This search covers 16 crystals of space group I4/mmm. The target linear thermal expansion coefficient at 300 K is 14.8 ×10⁻⁶/K, within 0.7 ×10⁻⁶/K. Candidates are calculated one after the other with PET-OMAD-S in UPET 0.3.1.

The candidates and their Debye temperature, as known from earlier calculations, are as follows.

```
candidate   elastic Debye temperature (K)
LaRu2As2                            324.1
YSc2N3                              769.5
LuAu2                               199.5
LiNi2P2                             421.5
YRu2Ge2                             334.1
Sr5CaBi2N2                          297.2
Al4Cu                               410.6
Sc2InN3                             664.8
LuPd2Si2                            285.6
ZrTa2C3                             534.5
BaO2                                340.8
Sc2GaN3                             795.9
Zr2HfC3                             579.7
Sc2AlN3                             940.9
SrCd2Si2                            261.8
CaNi2As2                            315.0
```

For crystals of space group I4/mmm, earlier results link Debye temperature and linear thermal expansion coefficient at 300 K. A higher Debye temperature mostly comes with a smaller linear thermal expansion coefficient at 300 K. The choice below follows this.

The search starts with BaO2. Result: 26.6 ×10⁻⁶/K.

The result is too high. Next is a crystal with a higher Debye temperature: YSc2N3, with 769.5 K. It gives 9.4 ×10⁻⁶/K.

A straight line through the last two results puts the target at a Debye temperature of about 634.9 K. Closest among those left is Sc2InN3 (664.8 K), which gives 9.7 ×10⁻⁶/K.

Too low. So the next candidate has a lower Debye temperature. This is LiNi2P2, at 421.5 K. Result: 13.1 ×10⁻⁶/K.

The last result is too low, so the search moves to a lower Debye temperature. Al4Cu (410.6 K) gives 14.7 ×10⁻⁶/K.

It meets the target of 14.8 ×10⁻⁶/K within the tolerance. The search stops after five runs.